Tuning the uniaxial stress of TiAlWC (P-6m2) by strain along [1-100] under uniaxial stress

The target is a uniaxial stress of -1.6 GPa for TiAlWC (P-6m2), with an accepted deviation of 0.3 GPa. The required strain along [1-100] under uniaxial stress is found from a series of PBEsol calculations in VASP 6.6.1. Calculations can be performed only at -1, -0.5, +0.5 and +1 %.

The first run is made at -1 % and gives -3.0 GPa.

Because more stretching needs more tensile stress and the current value is too low, -0.5 % is chosen for the next run. It yields -1.5 GPa.

The target is thereby met within the tolerance, so no further runs are made.